Finding the strain along [001] under uniaxial stress that gives CuPN2 (I-42d) its desired maximum zone-centre phonon frequency without LO shift

At which strain along [001] under uniaxial stress does the maximum zone-centre phonon frequency without LO shift of CuPN2 (I-42d) reach 1023.2 cm⁻¹, within 1.0 cm⁻¹? Calculations with r2SCAN in the unnamed code are used to answer this question. Within this study, a crystal can be computed at -3.6, -2.4, -1.2 and 0 % only.

At −3.6 %, the starting point, the calculation returns 1036.3 cm⁻¹. With the extreme setting of the first run giving too high a result, every remaining candidate lay on a single side of it. Of these, −2.4 % was tried next, and the calculation returned 1030.4 cm⁻¹.

A straight line through the last two runs reaches the target at about −0.9 %. The nearest available setting is −1.2 %, which gives 1023.7 cm⁻¹. This meets the target within the tolerance, and three runs were needed in all.